The question is at which pressure the volume per atom of GaIn3Pt2 (P-4m2) reaches 20.677 Å³, within 0.050 Å³, and PBE calculations in VASP are used to find it. The calculations can only be done at 0, 1.5, 3 and 4.5 GPa, not at values in between.

Starting at 0 GPa, the calculation yields 21.608 Å³.

Because pressure lowers the volume per atom, a result that is too high points toward 3 GPa. Running that setting gives 20.979 Å³.

A linear estimate from the last two results points to roughly 4.4 GPa. Running at 4.5 GPa, the nearest setting to that, gives 20.703 Å³.

That is within the tolerance of the target, so the search stops here.